At what biaxial strain in the (11-20) plane does the volume per atom of Ti5Al2C3 (R-3m) come to 13.12 Å³, within 0.04 Å³? This is settled by calculations with PBEsol in the unnamed code. Runs could be performed at -2, -1, 0, +1 and +2 % and at no other settings.

The search starts at 0 %, which gives 12.91 Å³. It is known that stretching a crystal usually gives it more volume. As the current value is too low, the next run uses +2 % and gives 13.33 Å³. Drawn through the last two runs, a straight line meets the target at about +1.0 %. The next run is at +1 %, the nearest setting, and gives 13.12 Å³. The result meets the target of 13.12 Å³ within the tolerance, so the search stops here.